The question was at which share of In replaced by Pb the lattice parameter a of InO (I4/mmm) comes to 3.943 Å, within 0.002 Å. We answered it with r2SCAN calculations in VASP 6.6.1. The calculations are limited to 0, 5.56, 10 and 25 %.

We started at 10 % and obtained 3.948 Å. The value was too high, but one run cannot show the direction. We therefore ran a second calculation at 25 % and obtained 4.007 Å. The last step went the wrong way, so the next run was at 0 %, on the other side. It gave 3.923 Å. A linear estimate from the last two runs places the target near 6.0 %. We used the nearest available setting, 5.56 %, and obtained 3.943 Å. This meets the tolerance. In total, the search required four runs.